Screening sheets that contain sulfur for a target value of the minimum direct gap

Using PBE+D3(BJ) in the unnamed plane-wave code, the minimum direct gap is calculated for one candidate after another, in order to find which of 10 sheets that contain sulfur reaches 0.60 eV within 0.06 eV. Earlier calculations give the following values of mean nearest-neighbour distance for the candidates.

```json
[
  {"candidate": "Hg3AsSe3SI", "form": "single layer", "mean nearest-neighbour distance (Å)": 2.52},
  {"candidate": "W2TeS3", "form": "single layer", "mean nearest-neighbour distance (Å)": 2.46},
  {"candidate": "Mo3Se2S4", "form": "single layer", "mean nearest-neighbour distance (Å)": 2.43},
  {"candidate": "GeSn2Se5S", "form": "2 layers", "mean nearest-neighbour distance (Å)": 2.60},
  {"candidate": "MoSeS", "form": "5 layers", "mean nearest-neighbour distance (Å)": 2.44},
  {"candidate": "Mo3Se5S", "form": "single layer", "mean nearest-neighbour distance (Å)": 2.48},
  {"candidate": "Hf2Se3S3", "form": "single layer", "mean nearest-neighbour distance (Å)": 2.45},
  {"candidate": "Ga6TeSe3S2", "form": "single layer", "mean nearest-neighbour distance (Å)": 2.44},
  {"candidate": "Sb4Te2SeS3", "form": "3 layers", "mean nearest-neighbour distance (Å)": 2.78},
  {"candidate": "ZrHf2Se4S2", "form": "2 layers", "mean nearest-neighbour distance (Å)": 2.60}
]
```

Among sheets that contain sulfur, the minimum direct gap has in earlier results mostly fallen as the mean nearest-neighbour distance rises, and the search is guided accordingly. The first candidate is W2TeS3, whose minimum direct gap comes out as 1.63 eV. As the value exceeds the target, the next candidate should have a larger mean nearest-neighbour distance. This is ZrHf2Se4S2, at 2.60 Å, which gives 0.56 eV. As this agrees with the target value of 0.60 eV within the tolerance, this crystal is the one sought.